The question is at what pressure the band gap of ZnSe (zinc blende) reaches 1.375 eV, to within 0.005 eV. It is answered by calculations with PBE+D3(BJ) in CP2K. We can run at 0, 0.5, 1 and 1.5 GPa and at no other settings.

First run at 0 GPa: 1.282 eV. As the opening run used the end-most setting and the result was too low, the search can only go one way from here. 0.5 GPa gave 1.313 eV. On a straight line through the last two results, the target would lie at about 1.50 GPa. The nearest setting to hand is 1.5 GPa. It gives 1.373 eV. That is within the tolerance of the target, so the search stops here after three runs.